Problem: find the biaxial strain in the (001) plane for which the mean nearest-neighbour distance of TiFe2Sn (Heusler) equals 2.571 Å within a tolerance of 0.001 Å. Calculations use PET-OMAD-S in UPET. Consider only -1.5, -1, -0.5 and 0 %, since runs at any other setting are not possible here.

At 0 %, the calculation yields 2.581 Å.

With the value too high, the next setting is chosen on the side indicated by the fact that stretching a crystal usually moves its atoms apart. This is -1 %, and the result is 2.571 Å.

The result is within the tolerance of the target value, so no further run is needed. The search took two runs.